**Finding the pressure that sets the lattice parameter a of ZnGeN2 (R3m)**

We look for the pressure that brings the lattice parameter a of ZnGeN2 (R3m) to 3.1424 Å. A deviation of 0.0030 Å is allowed. The method is PBEsol, in GPAW 26.7.0. The choice of setting is limited to 0, 2.5, 5, 7.5 and 10 GPa.

At 0 GPa, the first run gives 3.1863 Å. The current value is too high. Physics tells us that pressure usually shortens the lattice parameters. This points to 2.5 GPa, which gives 3.1709 Å.

From the last two runs, a straight line puts the target at about 7.1 GPa. The nearest setting is 7.5 GPa. There we get 3.1433 Å. That is close enough. The search took three runs.